We search 16 films that contain tungsten for one with a surface energy of 0.443 J/m², within 0.100 J/m². One candidate at a time is calculated with r2SCAN in VASP. Earlier calculations give the mean nearest-neighbour distance of each candidate, as listed below.

| candidate | crystal structure | film | mean nearest-neighbour distance (Å) |
|---|---|---|---|
| Ta2W2Mo(010) | Cm | 6.7 Å | 2.7176 |
| NbAl6W(010) | C2/m | 3.9 Å | 2.6039 |
| RuWO4(100) | Cmmm | 13.5 Å | 1.9190 |
| SrWO4(001) | I4_1/a | 5.9 Å | 1.9108 |
| W5Mo(010) | Cmmm | 6.7 Å | 2.6866 |
| W2MoSi4Ge2(100) | Fmm2 | 9.2 Å | 2.5311 |
| TiW(100) | Cmmm | 9.4 Å | 2.6684 |
| BaWO4(110) | I4_1/amd | 8.5 Å | 1.9354 |
| NbW(010) | Cmmm | 6.8 Å | 2.7471 |
| Ta3WN4(100) | Imm2 | 4.4 Å | 2.0993 |
| W2MoSi6(100) | Fmmm | 6.8 Å | 2.5353 |
| TaWN2(11-20) | P-6m2 | 4.3 Å | 2.1010 |
| WN(11-20) | WC type | 8.5 Å | 2.1325 |
| AlWMo(100) | I4mm | 8.1 Å | 2.6151 |
| WMoC(100) | Pca2_1 | 12.1 Å | 2.0808 |
| TaWO4(010) | Cmmm | 10.6 Å | 1.9697 |

To decide which candidate to try, we use what is known about films that contain tungsten. Earlier results show that those with a larger mean nearest-neighbour distance mostly have a higher surface energy.

The first calculation is for TaWN2(11-20) and gives 2.691 J/m². The value exceeds the target, so a crystal with a smaller mean nearest-neighbour distance comes next. For SrWO4(001), with 1.9108 Å, the result is 0.522 J/m². The value is within the tolerance. This crystal is therefore the one sought, and the search ends after two runs.